Calculations with PBEsol in VASP 6.6.1 were run for MnIn4FeO8 (F-43m) to find the biaxial strain in the (001) plane giving a volume per atom of 13.105 Å³, within 0.020 Å³. Calculations were possible only at -1, 0, +1 and +2 %, so the search was restricted to these settings.

The first run, at 0 %, gave 12.974 Å³. The next setting followed from physics: stretching a crystal usually gives it more volume. As the value was too low, we ran +2 %, which gave 13.164 Å³. From the last two runs, a linear estimate placed the target near +1.4 %. We used the closest available setting, +1 %, and obtained 13.072 Å³. The results for +1 % and +2 % lay on opposite sides of 13.105 Å³, and these two settings are next to each other in the list, so no further setting was left to try. Neither result was within the tolerance. The closest was +1 %, giving 13.072 Å³, and a straight-line estimate between them came to about +1.4 %.